We search 11 crystals of three elements for one with an effective electron mass of 1.6 mₑ, within 0.1 mₑ, and calculate each candidate in turn with LDA in Quantum ESPRESSO 7.5. We relax the crystal structures with PBEsol before these calculations. We start from the minimum direct gap of each candidate, which earlier calculations provide. These values appear in the table below.

```
candidate        minimum direct gap (eV)
La2I3Br3 (P-6)                       2.6
CaBe2N2 (P-3m1)                      2.8
Cd2SeS (P-4m2)                       0.5
KAgO (I4/mmm)                        1.7
Au2GeS3 (Fdd2)                       0.7
ZrSi2N4 (R3m)                        2.2
YTaO4 (P2_1)                         3.3
CdPbS2 (R-3m)                        1.0
AlIn3N4 (P-43m)                      0.6
MgSe2O5 (C2/c)                       3.5
KLiTe (P4/nmm)                       2.3
```

Among crystals of three elements, a larger minimum direct gap mostly goes with a larger effective electron mass, according to earlier results. This guides which candidate we try.

Our first calculation, for CdPbS2, yields 0.2 mₑ.

We need a higher result, so we take YTaO4, with a larger minimum direct gap of 3.3 eV. The calculation gives 1.4 mₑ.

Since the value is too low, we try MgSe2O5, which has a larger minimum direct gap (3.5 eV). It gives 1.7 mₑ.

So this crystal is the one we look for, found after three runs.